At which pressure does the mean nearest-neighbour distance of AlFe3 (Fm-3m) reach 2.480 Å, within 0.002 Å? Calculations with MEAM in LAMMPS answer this. Runs can only be done at 0, 2.5, 5 and 10 GPa. Nothing in between is available.

The first run, at 10 GPa, gives 2.445 Å. We know that pressure usually brings the atoms closer together. With the value so far too low, the next setting to try is 2.5 GPa. It gives 2.480 Å. That is close enough to the target of 2.480 Å, so the search stops here after two runs.